Goal: find the biaxial strain in the (010) plane at which the maximum zone-centre phonon frequency without LO shift of NiGe (Pnma) reaches 271.4 cm⁻¹, within 0.6 cm⁻¹. Calculated with r2SCAN in the unnamed code. We can compute at -0.8, 0, +0.8 and +1.6 % and at no other settings.

First calculation at +0.8 % gives 275.3 cm⁻¹. Over the target. A second setting is needed, −0.8 %. Result is 284.0 cm⁻¹.

From a straight line through the last two results: about +1.52 %. Nearest setting, +1.6 %, gives 271.2 cm⁻¹. Result at +1.6 % is 271.2 cm⁻¹. That meets 271.4 cm⁻¹. Stopping here.